## Finding a crystal with the right formation energy among crystals of space group I-4

Using r2SCAN in the unnamed code, we calculate the formation energy of one candidate at a time, looking among 12 crystals of space group I-4 for one that gives -0.4961 eV/atom within 0.0300 eV/atom. Before we start, it helps to look at the mean nearest-neighbour distance of each candidate, which is known from earlier calculations.

| candidate | mean nearest-neighbour distance (Å) |
|---|---|
| Sr2SiGeN4 | 1.9833 |
| Mg2SiGeAs4 | 2.4329 |
| CdAgAuSiS4 | 2.2913 |
| Mg2SiGeN4 | 1.8508 |
| Li2BeSnS4 | 2.2374 |
| ScSbO4 | 1.8760 |
| NaGa2AgTe4 | 2.7023 |
| MgZnAlCuTe4 | 2.6383 |
| Mg2SiGeP4 | 2.3348 |
| MgGaInTe4 | 2.6919 |
| Ca2SiGeN4 | 1.9348 |
| BeCdSi2As4 | 2.3582 |

For crystals of space group I-4, earlier results suggest that a larger mean nearest-neighbour distance usually goes with a higher formation energy. This helps us decide which candidate to try.

The first candidate is BeCdSi2As4, and its formation energy comes out as -0.2117 eV/atom.

We are above the target, so we go to Li2BeSnS4, whose mean nearest-neighbour distance of 2.2374 Å is smaller. This gives -1.1190 eV/atom.

From a linear estimate through the last two points, the target lay near a mean nearest-neighbour distance of 2.3203 Å. The nearest candidate left was Mg2SiGeP4, with 2.3348 Å. Its result was -0.4649 eV/atom.

If the mean nearest-neighbour distance and the result were linked by a straight line, the target would sit at about 2.3302 Å. We choose CdAgAuSiS4, whose mean nearest-neighbour distance of 2.2913 Å is closest, and get -0.4873 eV/atom.

This crystal matches the target closely enough, and the search is complete.